Which of 13 films with (11-20) faces has a surface energy of 0.54 J/m², within 0.07 J/m²? The surface energy is calculated with PBEsol in VASP, one candidate at a time. From earlier calculations, the candidates have the following mean nearest-neighbour distances:

\begin{tabular}{lrrr}
\hline
candidate & crystal structure & film & mean nearest-neighbour distance (Å) \\
\hline
ScAgS2(11-20) & R3m & 3.7 Å & 2.43 \\
Cu2SnBi(11-20) & P-6m2 & 4.2 Å & 2.53 \\
GePbC(11-20) & P-3m1 & 5.8 Å & 1.99 \\
NbSi3C4(11-20) & P3m1 & 6.3 Å & 1.85 \\
TiSiC2(11-20) & P3m1 & 6.5 Å & 1.87 \\
InAgS2(11-20) & P3m1 & 6.1 Å & 2.42 \\
Cs2PtC2(11-20) & P-3m1 & 5.6 Å & 2.13 \\
Ca4Sb2Se(11-20) & P-6m2 & 12.4 Å & 2.91 \\
NbSiC2(11-20) & P6\_3mc & 8.0 Å & 1.90 \\
CdAs2O6(11-20) & P-31m & 7.3 Å & 1.84 \\
AlGaSbAs(11-20) & P3m1 & 6.3 Å & 2.50 \\
Mg4AlSb(11-20) & R-3m & 7.0 Å & 2.78 \\
NiS(11-20) & NiAs type & 5.1 Å & 2.22 \\
\hline
\end{tabular}

Among films with (11-20) faces, a larger mean nearest-neighbour distance mostly goes with a lower surface energy, as earlier results show. The search uses this to pick candidates.

For the first candidate, NbSi3C4(11-20), the result is 2.30 J/m².

Above the target: the next choice is Ca4Sb2Se(11-20), with a larger mean nearest-neighbour distance of 2.91 Å, giving 0.57 J/m².

The match is within the tolerance, so the search over crystals is complete.